**Search among crystals of space group R3m that contain nitrogen for a given density of states near the Fermi level**

The question is which of 12 crystals of space group R3m that contain nitrogen has a density of states near the Fermi level of 0.46 states/eV per atom, within 0.01 states/eV per atom. The density of states near the Fermi level is calculated with PBE+D3(BJ) in VASP, one candidate after the other. The following table gives the known volume per atom of the candidates. All values are from earlier calculations.

```
candidate  volume per atom (Å³)
InCuNF                    12.98
AlAuBrN                   19.98
ZnNiBrN                   13.80
CdSnN2                    16.00
Al2B2AsN3                 10.16
AlInSbN                   21.52
AlCuNCl                   15.63
Al2B2SbN3                 11.03
In2B3PN4                  10.16
Ga2B3PN4                   9.13
VSbN2Cl2                  16.23
Al2B3PN4                   8.85
```

The search relies on a rule for crystals of space group R3m that contain nitrogen. From earlier results, those with a larger volume per atom mostly show a higher density of states near the Fermi level.

We start with VSbN2Cl2. It gives 0.40 states/eV per atom.

This falls short. The next candidate, AlAuBrN, has a larger volume per atom of 19.98 Å³. Its result is 0.46 states/eV per atom.

This is the crystal the search looked for.